Matching a wanted density within a set of crystals of the NiAs type

Target: a density of 2.69 g/cm³, with a tolerance of 0.20 g/cm³. Candidates: 14 crystals of the NiAs type. Each is calculated in turn with PBEsol in VASP. For each candidate, the mean atomic mass is known in advance:

```
candidate  mean atomic mass (u)
CuSn                         91
TiTe                         88
KBr                          60
PbSe                        143
KCl                          37
CoO                          37
MoSe                         87
RbBr                         83
SiGe                         50
CuO                          40
VH                           26
BeS                          21
CdTe                        120
NaCl                         29
```

We choose candidates with one rule in mind: in earlier results for crystals of the NiAs type, those with a higher mean atomic mass mostly had a higher density.

First up is VH, which gives 5.62 g/cm³. The value is above the target. A lower mean atomic mass is therefore sought, and BeS (21 u) is calculated next, giving 2.82 g/cm³. This is the crystal we were looking for, so the search ends here.